**Biaxial strain in the (0001) plane required for a given bulk modulus of InN (wurtzite)**

The aim is to find the biaxial strain in the (0001) plane at which InN (wurtzite) has a bulk modulus of 154 GPa, within 1 GPa. The bulk modulus is calculated with PBEsol in Quantum ESPRESSO. The available settings are restricted to -2.4, -1.6, -0.8 and 0 %.

A first calculation at 0 % gives 135 GPa.
The first run used the outermost setting and gave a value that is too low. Only settings on one side remain, so the next run uses -0.8 %. It gives 141 GPa.
By a linear estimate through the last two points, the target lies at about -2.53 %. The next run uses -2.4 % and yields 154 GPa.
This meets the target of 154 GPa within the tolerance, and the search is complete after three runs.